This part of the data set asks at which biaxial strain in the (100) plane the band gap of WTeO6 (Cmmm) reaches 0.87 eV, within 0.03 eV. The answer comes from calculations with PBEsol in GPAW. The settings covered by the runs are -1.6, -0.8, 0, +0.8 and +1.6 %. No other settings can be checked with this data.

The first setting tried is -1.6 %, and the result is 1.40 eV. The first run used a setting at one end of the available range, and its value came out too high. Only settings on one side of it remain, so the next run uses -0.8 %. It gives 1.29 eV. A straight line through the last two runs reaches the target at about +2.25 %. The nearest available setting is +1.6 %, which gives 0.88 eV. Since this falls within the tolerance, the search is complete.

The table below lists all of the runs described above, in the order in which they were made.

| strain (%) | band gap (eV) |
|---|---|
| -1.6 | 1.40 |
| -0.8 | 1.29 |
| 1.6 | 0.88 |